To find a crystal with a shear modulus of 18.08 GPa (tolerance 0.80 GPa) among 13 crystals of space group Cm that contain arsenic, we calculated candidates individually with SevenNet-0 in SevenNet. For each candidate, the table below lists the formation energy from earlier calculations.

```
candidate,formation energy (eV/atom)
In4AsP3,-0.22
TaNbAs2P2,-0.56
AlIn2As3,-0.31
Al2In3As5,-0.33
Al3In3Sb4As2,-0.19
Al4AsP3,-0.61
In6SbAs4P,-0.20
CuAgSi4As6,-0.04
Ga4AsP3,-0.41
Al12SbAs2P9,-0.57
Al3Ga2As2P3,-0.52
Ga7As2P3N2,-0.24
Al2In3BAs6,-0.15
```

The choice of the next candidate was based on earlier results for crystals of space group Cm that contain arsenic, in which a higher formation energy mostly accompanies a lower shear modulus. For Al12SbAs2P9, the first candidate, the calculated shear modulus is 33.41 GPa. Next, In4AsP3 was chosen for its higher formation energy of -0.22 eV/atom, since the previous value was too high. It yields 25.85 GPa. Being too high, the value calls for a higher formation energy. For CuAgSi4As6, with -0.04 eV/atom, the result is 14.72 GPa. Assuming a linear relation between the last two points, the target corresponds to a formation energy of roughly -0.09 eV/atom. Among the candidates left, Al2In3BAs6 is closest at -0.15 eV/atom, and it yields 22.67 GPa. With the results in hand and the search rule applied, the wanted crystal is expected to have a formation energy between -0.15 eV/atom and -0.04 eV/atom. Among the candidates not yet tried, none lies in that range, and the search therefore ends here. The closest value was found for CuAgSi4As6, namely 14.72 GPa.